**Selection by change in volume per atom within a set of bismuth-doped crystals**

To determine which of 10 bismuth-doped crystals has a change in volume per atom of 4.879 % (tolerance 0.200 %), successive MACE-MPA-0 calculations were performed in MACE, one candidate at a time.

The distance to the site's neighbours of each candidate, as obtained in earlier calculations, appears in the table below.

| candidate | crystal structure | defect | mean distance to neighbours (Å) |
|---|---|---|---|
| GeNi2O4 | spinel | Bi-doped, cell of 28 atoms | 2.33 |
| CoSi | P2_13 | Bi-doped, cell of 32 atoms | 2.68 |
| SnPbTeS | R3m | Bi-doped, cell of 28 atoms | 3.25 |
| Nb2AsC | P6_3/mmc | Bi-doped, cell of 32 atoms | 2.84 |
| RuTeSe | Pmn2_1 | Bi-doped, cell of 24 atoms | 2.74 |
| Mg2Pt3O8 | R-3m | Bi-doped, cell of 26 atoms | 2.38 |
| Si5Sn | P3m1 | Bi-doped, cell of 24 atoms | 2.67 |
| ZnHg2Te3 | Cm | Bi-doped, cell of 24 atoms | 2.83 |
| CdAs2 | I4_122 | Bi-doped, cell of 24 atoms | 2.89 |
| InCdSbTe | R3m | Bi-doped, cell of 28 atoms | 2.92 |

Earlier data for bismuth-doped crystals suggest that the distance to the site's neighbours and the change in volume per atom vary in opposite directions: where the distance to the site's neighbours is larger, the change in volume per atom is mostly smaller. The choice of candidates followed this pattern. The initial candidate was Bi-doped GeNi2O4, whose change in volume per atom came out at 6.151 %. With the result above the target, the search moved to Bi-doped Mg2Pt3O8, whose distance to the site's neighbours is larger at 2.38 Å, and obtained 4.943 %. This crystal thus satisfies the target of 4.879 % and concludes the search.